For InP (zinc blende), the question was which share of In replaced by B would bring the maximum zone-centre vibration frequency to 651.68 cm⁻¹, within 7.00 cm⁻¹. Runs with PBEsol in Quantum ESPRESSO were made to settle it. The available settings were 0, 25, 50, 75 and 100 %, and no calculations were made between or beyond them.

Starting at 50 %, we found 635.82 cm⁻¹. As the first value was too low and its trend unknown, a second run was made at 25 %, which gave 544.53 cm⁻¹. The result had moved away from the target, so 75 %, on the opposite side, was tried next, with 653.74 cm⁻¹ as the result. This fell within the tolerance, so the search was complete after three runs. By interpolation, the setting for exactly 651.68 cm⁻¹ was about 72.1 %.